# Which of the crystals of four elements has the mean nearest-neighbour distance I need

This page records a search among 15 crystals of four elements for a mean nearest-neighbour distance of 2.89 Å (tolerance 0.04 Å). Calculations were done one by one with CHGNet 0.3.0 in the chgnet package. The candidates, with their known mean atomic mass:

| candidate | structure | mean atomic mass (u) |
|---|---|---|
| BaCaSeO | P4/mmm | 68.09 |
| Cs2KInI6 | Fm-3m | 118.11 |
| VRuBi2O6 | P4/mmm | 66.60 |
| Sr4MgZr3O10 | I-4m2 | 44.91 |
| Sr4MgCr3O10 | I-4m2 | 38.38 |
| TiV2WO8 | Pm | 38.47 |
| Sr2AlBiO6 | Fm-3m | 50.72 |
| Li5CdAg6Sn4 | Fmm2 | 79.32 |
| TiTaNbC3 | I4mm | 59.63 |
| MnFe4B2P | I4/mcm | 41.36 |
| TaNbV2O10 | Pm | 38.27 |
| CsScMo2O8 | P-3m1 | 41.48 |
| Al4CN2O | I-42m | 20.49 |
| Si2GeSnO8 | Immm | 31.29 |
| Mg2Cd2TeS3 | Pmmm | 62.15 |

In earlier results for crystals of four elements, the mean nearest-neighbour distance is mostly larger when the mean atomic mass is higher. This trend guides the choice. The first candidate is Cs2KInI6, and its mean nearest-neighbour distance comes out as 3.30 Å. Above the target, so I went to a lower mean atomic mass. Li5CdAg6Sn4 (79.32 u) gives 2.91 Å. This crystal fits the target within the tolerance, and I stopped the search after two runs.